The question is which of 12 crystals that contain mercury has a volume per atom of 37.373 Å³, within 0.600 Å³. The volume per atom is calculated for one candidate at a time with WC in Quantum ESPRESSO. Values of mean atomic mass, already available for each candidate, are as follows.

| candidate | mean atomic mass (u) |
|---|---|
| CdHgS2 (P4/mmm) | 94 |
| HgTe (wurtzite) | 164 |
| HgSe (zinc blende) | 140 |
| CdHgSeS (P3m1) | 106 |
| Hg3PbTe4 (P-43m) | 165 |
| MgHg3Te4 (P-43m) | 142 |
| HgCdSe2 (P3m1) | 118 |
| MgHgSe2 (P3m1) | 96 |
| CdHg3S4 (Pm-3m) | 105 |
| Hg3TeS2 (P3m1) | 132 |
| HgS (zinc blende) | 116 |
| Cd3HgS4 (Pm-3m) | 83 |

In earlier results for crystals that contain mercury, the volumes per atom and mean atomic masses mostly rise together: a higher mean atomic mass goes with a larger volume per atom. The search draws on this.

For HgTe, the first candidate, the result is 34.959 Å³. This is below the target, so a crystal with a higher mean atomic mass is taken next. The choice is Hg3PbTe4, whose mean atomic mass is 165 u, and it gives 37.779 Å³. The result matches the target of 37.373 Å³ within the tolerance, so this crystal is the one sought, found after two runs.